In this exercise we search among 11 films that contain magnesium for one whose surface energy is 0.688 J/m² within 0.040 J/m². Each candidate is calculated in turn with SevenNet-l3i5+D3(BJ) in SevenNet.

The table below lists, for each candidate, the mean nearest-neighbour distance obtained in earlier calculations.

| candidate | crystal structure | film | mean nearest-neighbour distance (Å) |
|---|---|---|---|
| MgZnSe2(11-20) | R3m | 12.2 Å | 2.458 |
| MgSiAs2(110) | I-42d | 8.4 Å | 2.396 |
| MgGeN2(11-20) | P3m1 | 6.4 Å | 1.864 |
| MgZn2O3(010) | Imm2 | 4.9 Å | 1.903 |
| Na2MgPb(10-10) | P6_3/mmc | 4.5 Å | 2.981 |
| MgCdSeS(11-20) | R3m | 4.2 Å | 2.445 |
| Mg5TeSe3S(100) | Imm2 | 6.4 Å | 2.508 |
| Mg2SeS(11-20) | R3m | 6.2 Å | 2.414 |
| MgZnF4(100) | Cmmm | 13.4 Å | 1.989 |
| MgZnCdO3(100) | P2_1/m | 5.5 Å | 2.028 |
| MgO(001) | rock salt | 4.2 Å | 2.103 |

Earlier results for films that contain magnesium show that mean nearest-neighbour distance and surface energy mostly move in opposite directions, so that a larger mean nearest-neighbour distance tends to go with a smaller value of surface energy. We use this to guide the choice among the candidates. For MgO(001), our first candidate, the result is 1.302 J/m². We are above the target and therefore move to a larger mean nearest-neighbour distance. For Mg5TeSe3S(100), at 2.508 Å, we find 0.667 J/m². This crystal is therefore the one we were looking for.